We search 10 films that contain germanium for one with an electron affinity of 5.30 eV, within 0.04 eV, and calculate the electron affinity with r2SCAN in the unnamed plane-wave code for one candidate at a time. For each candidate, the band gap is already known from earlier calculations:

| candidate | crystal structure | film | band gap (eV) |
|---|---|---|---|
| SiGe3Sn2(11-20) | P3m1 | 8.4 Å, H-capped | 1.2 |
| Ge3Sn(11-20) | P3m1 | 6.2 Å, H-capped | 2.0 |
| Si2GeSn(11-20) | R3m | 8.1 Å, H-capped | 1.3 |
| HfNiGe(110) | half-Heusler | 12.3 Å | 0.2 |
| Si6GeC(11-20) | R3m | 3.7 Å | 0.7 |
| SiGe5(010) | Imm2 | 12.1 Å, H-capped | 1.1 |
| MgGeP2(010) | Pna2_1 | 12.2 Å | 1.7 |
| HgGeS(11-20) | P3m1 | 8.9 Å | 0.9 |
| In2GeTe(110) | I-42d | 4.5 Å | 1.5 |
| MgAg2GeTe4(100) | I-42m | 15.8 Å | 0.4 |

The choice follows a trend from earlier results for films that contain germanium: where the band gap is larger, the electron affinity is mostly smaller.

The first candidate is HgGeS(11-20), and its electron affinity comes out at 4.36 eV.

We are below the target and move to a smaller band gap: MgAg2GeTe4(100), at 0.4 eV, yields 5.32 eV.

This is the crystal in question, and the search ends after two runs.